Target: a mean nearest-neighbour distance of 2.475 Å for CsLi3S2 (P-3m1), within 0.001 Å, to be reached by adjusting the biaxial strain in the (0001) plane. Runs use PET-OMAD-S in UPET 0.3.1. The settings open to us are limited to -2, -1, 0, +1 and +2 %.

At 0 % the result is 2.484 Å. Stretching a crystal usually moves its atoms apart. With the current value too high, that points to -1 %, which gives 2.481 Å.

Following a straight line through the last two runs, about -3.0 % should hit the target. At -2 %, the nearest setting available, the result is 2.475 Å. Close enough to 2.475 Å, and the search stops here.